**Finding a target effective electron mass among crystals that contain carbon**

This section describes a search among 11 crystals that contain carbon for an effective electron mass of 1.01 mₑ, allowing 0.03 mₑ. Candidates are calculated one at a time with PBEsol in GPAW.

Earlier calculations provide the minimum direct gap of every candidate. These values are collected in the following table.

<table>
<tr><th>candidate</th><th>minimum direct gap (eV)</th></tr>
<tr><td>TiC (zinc blende)</td><td>0.357</td></tr>
<tr><td>CaZnC2O6 (R-3)</td><td>4.977</td></tr>
<tr><td>Rb4PdPtC4 (P-3m1)</td><td>1.298</td></tr>
<tr><td>MgGeCS (Pmm2)</td><td>0.583</td></tr>
<tr><td>Pt2GeCO2 (Pc)</td><td>0.654</td></tr>
<tr><td>GeSnCO (R3m)</td><td>1.549</td></tr>
<tr><td>Ge2CO6 (C2)</td><td>3.824</td></tr>
<tr><td>Ge3CO8 (Cmmm)</td><td>0.742</td></tr>
<tr><td>Si5SnC6 (Pm)</td><td>1.098</td></tr>
<tr><td>CsCSN (Pbcm)</td><td>3.990</td></tr>
<tr><td>NaLuC4 (Cm)</td><td>2.875</td></tr>
</table>

To guide the choice, we rely on earlier results for crystals that contain carbon: in these, a larger minimum direct gap is mostly found together with a larger effective electron mass.

The first candidate is Pt2GeCO2. Its effective electron mass is 0.40 mₑ. This is too low, so the next candidate should have a larger minimum direct gap. We take CsCSN, with a minimum direct gap of 3.990 eV, and obtain 1.02 mₑ. This crystal therefore meets the target of 1.01 mₑ within the tolerance, and the search ends after two runs.